The question was which of 10 crystals of space group P4/mmm that contain palladium has a degree of spin polarisation near the Fermi level of 69.58 %, within 1.00 %. The degree of spin polarisation near the Fermi level was calculated with PBEsol in the unnamed plane-wave code, for one candidate at a time. The volume per atom of each candidate is known from earlier calculations and is listed below.

| candidate | volume per atom (Å³) |
|---|---|
| Ni5Pd2Pt | 12.15 |
| FePd | 13.18 |
| FePdPt2 | 14.23 |
| Fe4CoPd5 | 13.10 |
| Fe2CoPd | 12.11 |
| Fe2PdRu | 13.04 |
| Mn4Co3Pd | 11.94 |
| Ni6PdPt | 11.61 |
| Mn2NiPd | 13.10 |
| Fe5Co4Pd | 11.46 |

Earlier results for crystals of space group P4/mmm that contain palladium show that those with a larger volume per atom mostly have a lower degree of spin polarisation near the Fermi level, and this was used to guide the choice of candidates.

First, Mn2NiPd was calculated, with a result of 45.50 %. Too low, so the search moved to a smaller volume per atom, choosing Ni6PdPt at 11.61 Å³. It gave 68.58 %. This lies within the tolerance, and the search was stopped after two runs, with this crystal as the result.